The strain along [1-100] under uniaxial stress is sought at which HfMoN2 (P-3m1) has a volume per atom of 10.822 Å³, within 0.008 Å³, using calculations with PET-OMAD-S in UPET 0.3.1. No settings other than 0, +0.75, +1.5 and +2.25 % were accessible to the calculations.

The search starts at +1.5 %, which gives 10.800 Å³.

Since stretching a crystal usually gives it more volume and the present value is too low, +2.25 % is the natural next setting. It yields 10.838 Å³.

The search ends without a match. The settings +1.5 % and +2.25 % are neighbours whose results bracket the target of 10.822 Å³, though both miss the tolerance. The closest result is that of +2.25 %, at 10.838 Å³, and a linear estimate puts the target at about +1.93 %.